We seek the share of S replaced by Se at which Nb3SnS8 (single layer) has a formation energy of -0.620 eV/atom, to within 0.010 eV/atom, and determine it with PBEsol calculations in GPAW. For this question the available settings are 0, 25, 62.5, 75 and 100 %, and the answer must be drawn from among them.

At 62.5 %, the starting point, the result is -0.699 eV/atom. The result falls short of the target. One run cannot show the direction, so we try 0 % as well and obtain -0.839 eV/atom. Drawing a straight line through the last two results, we expect the target at about 98 %. The closest setting we can use is 100 %. It gives -0.624 eV/atom. This lies within the tolerance of the target, so the search ends after three runs.